Determination of the pressure that sets the lattice parameter a of ZrN (rock salt)

The aim is to find the pressure at which ZrN (rock salt) has a lattice parameter a of 4.5992 Å, within 0.0020 Å. The lattice parameter a is calculated with PBE in SIESTA 5.4.2. The settings at which a run can be performed are 0, 2, 4, 6 and 8 GPa, and no intermediate values are available.

At 8 GPa, the first calculation yields 4.5593 Å. The current value is too low. Since pressure usually shortens the lattice parameters, the next run moves to 4 GPa, which gives 4.5816 Å.

A straight line through the last two runs reaches the target at about 0.8 GPa. The nearest available setting is 0 GPa, which gives 4.6045 Å. The results at 0 GPa and 4 GPa bracket the target. The next run, at 2 GPa, gives 4.5926 Å. The target of 4.5992 Å lies between the results for 0 GPa and 2 GPa, two neighbouring settings, but neither result is within the tolerance. The search ends without a match. The closest result is 4.6045 Å, from 0 GPa. A straight line between the two results reaches 4.5992 Å at about 0.9 GPa.